### Maximum zone-centre phonon frequency without LO shift among crystals of space group P3m1

The search looks among 10 crystals of space group P3m1 for one with a maximum zone-centre phonon frequency without LO shift of 755.23 cm⁻¹ ± 20.00 cm⁻¹. Candidates are calculated one by one with PET-OMAD-S in UPET. Values of bulk modulus from earlier calculations are available for all candidates and are shown in the following table.

```
candidate   bulk modulus (GPa)
Ge9Sn4C3                 73.42
GaInBSb3                 54.29
MgCd2Te2Se               41.11
Al2GaN3                 190.10
AlIn2As3                 56.95
Zn3BeS4                  79.18
Ga2In4Sb5P               45.28
WMoC                    283.73
Cd8Te3Se4S               46.66
AlBSbP                   87.19
```

Among crystals of space group P3m1, a higher bulk modulus has mostly gone with a higher maximum zone-centre phonon frequency without LO shift in earlier results, and the search uses this as a guide. Candidate 1, AlIn2As3, yields 343.51 cm⁻¹. Since the value is below the target, the next candidate has a higher bulk modulus: Al2GaN3 at 190.10 GPa, giving 767.41 cm⁻¹. This value matches the target of 755.23 cm⁻¹ within the tolerance, so the search ends with this crystal.